Matching a wanted mean nearest-neighbour distance in ScAlN2 (P4/mmm) by changing the thickness of a film with (110) faces

For ScAlN2 (P4/mmm), I look for the thickness of a film with (110) faces at which the mean nearest-neighbour distance comes to 2.0537 Å, within 0.0008 Å, using PET-OMAD-S+D3(BJ) in UPET. The available runs cover 6.4, 8.5, 10.7 and 12.8 Å, with nothing in between.

The first result, at 10.7 Å, is 2.0680 Å.

That is too high, and one run does not tell me which way to go, so I make a second run at 6.4 Å. It gives 2.0540 Å. This lies within the tolerance, so I stop the search.